**Locating a crystal with a given minimum optical phonon frequency among crystals of space group P3m1 that contain phosphorus**

Here, 10 crystals of space group P3m1 that contain phosphorus are candidates. One of them should have a minimum optical phonon frequency of 117.78 cm⁻¹, within 3.00 cm⁻¹. The candidates are calculated one by one with LDA, using CP2K 2026.2. Values of volume per atom from earlier calculations are available for all candidates. They are shown here.

| candidate | volume per atom (Å³) |
|---|---|
| GaBP2 | 15.298 |
| Ga3BiSbP | 25.872 |
| GaIn2BiP2 | 26.610 |
| In2AsP | 26.228 |
| In3AsPN | 22.288 |
| Al2GaIn3P6 | 22.357 |
| Ga3P2N | 16.793 |
| In3P2N | 21.499 |
| Al3P2N | 16.438 |
| ZrPCl | 21.987 |

Among crystals of space group P3m1 that contain phosphorus, a larger volume per atom has mostly been found together with a lower minimum optical phonon frequency. The choice of candidates is guided by this. A first calculation is made for GaIn2BiP2. It gives 35.74 cm⁻¹. This is too low. So a crystal with a smaller volume per atom is taken next: Al3P2N, with 16.438 Å³. It gives 92.04 cm⁻¹. The value is too low. The next candidate, GaBP2, has a smaller volume per atom (15.298 Å³). For it, 118.37 cm⁻¹ is obtained. The target of 117.78 cm⁻¹ is met by this crystal. The search stops here.